We look for the biaxial strain in the (001) plane at which ZnHgTeS (Pmm2) has a density of 6.410 g/cm³, within 0.005 g/cm³, using PBE calculations in SIESTA 5.4.2. Calculations are available only at the following settings: -0.8, 0, +0.8 and +1.6 %.

At 0 %, the result is 6.469 g/cm³. The value so far is too high. Since stretching a crystal usually lowers its density, the next run moves to +0.8 %, which gives 6.440 g/cm³.

The linear estimate from the last two runs is about +1.63 %. We take +1.6 %, the nearest setting available, and obtain 6.411 g/cm³. Here the result meets the tolerance, and the search ends.